Goal: find the share of In replaced by Al at which the density of GaInAs2 (Cm) reaches 5.41 g/cm³, within 0.05 g/cm³. Calculated with r2SCAN in GPAW. The available settings are 0, 33.3, 66.7 and 100 %. Nothing in between can be run.

First calculation at 100 % gives 4.46 g/cm³. Too low at the first run, which sat at the edge of the settings. So we can only go one way. The next run uses 33.3 %. Result: 5.13 g/cm³.

From a straight line through the last two results: about 5 %. Nearest setting, 0 %, gives 5.43 g/cm³. This is within the tolerance of the target. The search ends.